Finding the pressure that gives Ca3Ga (Fm-3m) the wanted Fermi velocity

The task is to find out at which pressure the Fermi velocity of Ca3Ga (Fm-3m) equals 3.673 ×10⁵ m/s, within 0.020 ×10⁵ m/s, using calculations with r2SCAN+D4 in VASP 6.6.1. Only the settings 0, 2, 4 and 6 GPa can be used for the runs, so we have to pick from this list.

For a start, we try 0 GPa, which gives 3.895 ×10⁵ m/s. Here is what we know so far: the first run used the end of the range, and its value is too high. The remaining settings all lie on one side of it. Trying 2 GPa next, we get 3.680 ×10⁵ m/s. That is close enough to the target of 3.673 ×10⁵ m/s, so the search stops here after two runs.